For In4Te2SeS (single layer), we want a formation energy of −0.3705 eV/atom (within 0.0030 eV/atom) and ask which share of In replaced by Ga gives it. Calculations with PET-OMAD-S in UPET were used to find out. Only the settings 0, 25, 50, 75 and 100 % were possible for the runs.

The first run, at 100 %, gives −0.4293 eV/atom. The value from the first run, at the extreme setting, was too low. With only one direction left to go, we moved on to 50 %. This run gave −0.3936 eV/atom. Drawing a straight line through the last two results puts the target near 18 %, so we ran the closest available setting, 25 %, and got −0.3807 eV/atom. A linear estimate based on the last two runs gives about 5 %. We ran 0 %, as close to that as possible, and obtained −0.3707 eV/atom. We stopped here, since this result is within the tolerance. In total the search took four runs.